Which of 8 films that contain iridium had a density of states near the Fermi level of 0.591 states/eV per atom, within 0.050 states/eV per atom? The density of states near the Fermi level was calculated for one candidate at a time with PBEsol in VASP 6.6.1. The table below shows the mean nearest-neighbour distance for every candidate, taken from earlier calculations.

```
candidate,crystal structure,film,mean nearest-neighbour distance (Å)
VIr(110),–,"8 Å, Ir at the surface",2.59
Ir6Ru(100),C2/m,12.7 Å,2.63
CuIr(11-20),WC type,5.3 Å,2.50
Al3Rh2Ir(001),C2/m,19.0 Å,2.54
Pd3Ir2(001),Immm,20.3 Å,2.67
IrCS4(010),P2_1/c,8.5 Å,1.87
IrRu3(100),Imm2,4.0 Å,2.46
HfCoIrSi2(110),Cmme,7.1 Å,2.33
```

Among films that contain iridium, a larger mean nearest-neighbour distance had mostly gone together with a higher density of states near the Fermi level in earlier results. The search made use of this. IrRu3(100) was calculated first. Its density of states near the Fermi level came to 1.630 states/eV per atom. Since the value was above the target, IrCS4(010) was tried next, with a smaller mean nearest-neighbour distance of 1.87 Å. The result was 0.324 states/eV per atom. The value was too low, pointing to a larger mean nearest-neighbour distance. The next candidate, HfCoIrSi2(110) with 2.33 Å, gave 0.683 states/eV per atom. That was where the search stopped. Both the earlier results and the guiding rule pointed to a mean nearest-neighbour distance between 1.87 Å and 2.33 Å, but none of the remaining candidates sat in that window. HfCoIrSi2(110) had come closest, at 0.683 states/eV per atom.